We want to know at which biaxial strain in the (0001) plane the in-plane stress of MgZnSe2 (P3m1) reaches -1.56 GPa, within 0.20 GPa. We answer this with PBEsol calculations in VASP 6.6.1. Runs are available at -1.6, -0.8, +0.8 and +1.6 % and at no other settings.

We begin at -0.8 % and obtain -0.80 GPa. The value obtained so far is too high. Since more stretching needs more tensile stress, the next run uses -1.6 %, which gives -1.64 GPa. The result is close enough to the target of -1.56 GPa, and no further runs are needed.